This search looks for the pressure that brings the lattice parameter a of NaLiBrCl (R3m) to 3.9315 Å within 0.0040 Å. All runs use MACE-MPA-0 in MACE. For now, the runs are limited to the settings 0, 0.5, 1 and 1.5 GPa.

The search begins at 0 GPa, which gives 3.9580 Å. The value so far is too high. Because pressure usually shortens the lattice parameters, the next run uses 1 GPa, which gives 3.9044 Å. The linear estimate through the last two points is about 0.49 GPa. At 0.5 GPa, the nearest setting available, the result is 3.9298 Å. With this result inside the tolerance, no further runs are needed.